Question: at which pressure does the density of Co2NiRuSi8 (C2/m) reach 5.470 g/cm³, within 0.020 g/cm³? Answered with PBE calculations in VASP 6.6.1. The available settings are 0, 3, 6, 9 and 12 GPa, and no runs can be made at other values.

Initial setting 0 GPa gives 5.151 g/cm³. So far the result is too low. Because pressure raises the density, the search moves to 6 GPa. The result there is 5.322 g/cm³. The last two points put the target near 11.2 GPa on a straight line. Run at 12 GPa, the nearest available, gives 5.475 g/cm³. This meets the target within the tolerance, and no further runs are needed.

The full set of runs follows, in order of execution.

| pressure (GPa) | density (g/cm³) |
|---|---|
| 0 | 5.151 |
| 6 | 5.322 |
| 12 | 5.475 |